Screening crystals of space group C2/c by bulk modulus

Which of 13 crystals of space group C2/c has a bulk modulus of 185.12 GPa, within 10.00 GPa? We calculate the bulk modulus with PET-OMAD-S in UPET 0.3.1, one candidate at a time. Earlier calculations give the mean nearest-neighbour distance for every candidate, as shown in the following table.

\begin{tabular}{lr}
\hline
candidate & mean nearest-neighbour distance (Å) \\
\hline
ScSbS2 & 2.5550 \\
AlInSe2 & 2.5882 \\
ScBiS2 & 2.5857 \\
Hf4CN3 & 2.2452 \\
TaNbW2 & 2.7726 \\
Ti3CN2 & 2.1010 \\
K2Bi4S7 & 2.6537 \\
TaNbC2 & 2.2081 \\
TiTa2W & 2.7805 \\
SrCa2 & 3.9228 \\
K2As4S7 & 2.3991 \\
HfSnS4 & 2.4670 \\
Sc3Ga2InN6 & 2.1637 \\
\hline
\end{tabular}

For crystals of space group C2/c, a larger mean nearest-neighbour distance has mostly gone together with a lower bulk modulus in earlier results, and this helps us decide which candidate to try.

First, we calculate SrCa2. The result is 15.40 GPa. The value lies below the target. We therefore choose a crystal with a smaller mean nearest-neighbour distance, namely TiTa2W (2.7805 Å), which gives 178.24 GPa. Since this is close enough to 185.12 GPa, we have found the crystal and stop here after two runs.